For Ga2PN (Cm), we look for the share of Ga replaced by Al at which the lattice parameter b comes to 5.975 Å, allowing a deviation of 0.005 Å. Each run uses PET-MAD-S 1.6 in UPET. Calculations are available only at the following settings: 0, 37.5, 62.5, 87.5 and 100 %.

To start, we try 62.5 %, which gives 6.040 Å. This is too high. With one point we cannot tell which way to go, so a second run is made at 37.5 %. It gives 6.042 Å. Wrong direction, then. A run at 100 %, on the opposite side, gives 5.973 Å. Since this result is within the tolerance of the target, no further run is needed.

For reference, all runs from this exercise are collected here in the order they were carried out.

| share replaced (%) | b (Å) |
|---|---|
| 62.5 | 6.040 |
| 37.5 | 6.042 |
| 100 | 5.973 |